## Locating a prescribed maximum zone-centre phonon frequency without LO shift within crystals of space group Cmcm that contain arsenic

Which of 8 crystals of space group Cmcm that contain arsenic has a maximum zone-centre phonon frequency without LO shift of 352.0 cm⁻¹, within 3.0 cm⁻¹? The maximum zone-centre phonon frequency without LO shift is calculated for one candidate at a time with PET-OMat-S in UPET. The volume per atom of each candidate has been calculated before. The table that follows reports these results.

| candidate | volume per atom (Å³) |
|---|---|
| K4As3 | 34.193 |
| Al2GaAs3 | 22.745 |
| K2PdAs2 | 29.280 |
| Cs2PdAs2 | 35.787 |
| Na2NiAs2 | 21.247 |
| Li2NiAs2 | 16.665 |
| FeAsO4 | 12.184 |
| Na2PdAs2 | 23.312 |

Among crystals of space group Cmcm that contain arsenic, a larger volume per atom has in earlier results mostly gone together with a lower maximum zone-centre phonon frequency without LO shift. The search draws on this tendency. For K2PdAs2, the first candidate, the calculation yields 275.1 cm⁻¹. The value lies below the target. A smaller volume per atom is called for, and Na2PdAs2, at 23.312 Å³, gives 276.4 cm⁻¹. Too low a result points to a crystal with a smaller volume per atom. The choice is Na2NiAs2, with 21.247 Å³. It yields 332.1 cm⁻¹. Since the value is too low, the next candidate should have a smaller volume per atom. For Li2NiAs2 (16.665 Å³), the result is 352.2 cm⁻¹. This meets the target of 352.0 cm⁻¹ within the tolerance. The crystal sought has been found after four runs.